## Biaxial strain in the (001) plane required for a target minimum direct gap in ZnS (zinc blende)

Calculations with mBJ in VASP 6.6.1 are used to find the biaxial strain in the (001) plane at which ZnS (zinc blende) has a minimum direct gap of 3.761 eV, within 0.020 eV. Before these calculations, the structures were relaxed with PBEsol. Only the settings -1, 0, +1 and +2 % are available for runs.

The initial calculation is performed at 0 % and yields 3.789 eV. The value exceeds the target. Since the direction is not known from a single run, a second run is made at +2 %, giving 3.643 eV. A run at +1 % follows, as the target lies between the results at 0 % and +2 %. The value obtained is 3.710 eV. Neither 0 % nor +1 % gives a result within the tolerance, although the target of 3.761 eV lies between them and no setting exists between the two. The best of them is 0 %, at 3.789 eV. A straight line between their results meets 3.761 eV at about +0.4 %.